The target is a uniaxial stress of 2.73 GPa for LaYAl2O6 (P4/mmm), within 0.50 GPa. We calculate with PBEsol in SIESTA 5.4.2 to locate the strain along [001] under uniaxial stress that gives it. Runs are available at -1.6, -0.8, +0.8 and +1.6 % and at no other setting.

At −0.8 %, the first calculation yields −2.77 GPa.

With the value too low, the study turns to the side that the physics favours, because more stretching needs more tensile stress. It runs +0.8 % and obtains 2.57 GPa. The result lies within the tolerance, which ends the search after two runs.